### Pt (fcc): adjusting pressure to obtain a required volume per atom

For Pt (fcc), the question is which pressure yields a volume per atom of 15.24 Å³, within 0.04 Å³. The answer is sought through rev-vdW-DF2 calculations performed with CP2K. Results can be obtained at 0, 4, 8 and 16 GPa. Intermediate or additional settings are not available.

At 16 GPa, the initial calculation yields 14.70 Å³. At this stage the result is too low. It is known that pressure lowers the volume per atom. The search therefore moves to 4 GPa, where the value is 15.26 Å³. This lies within the tolerance, and the search ends here.